The task is to find the biaxial strain in the (001) plane that brings the mean nearest-neighbour distance of Sb4Te5Se (R-3m) to 2.993 Å within 0.001 Å. To this end, calculations were performed with LDA in CP2K 2026.2. It should be noted that results can be obtained only at -2.25, -1.5, -0.75 and 0 %.

The initial run was made at 0 % and produced 3.001 Å.

The value obtained so far is too high. Since stretching a crystal usually moves its atoms apart, the next run was made at -0.75 %, which gives 2.993 Å.

The result is within the tolerance, so no further runs are required.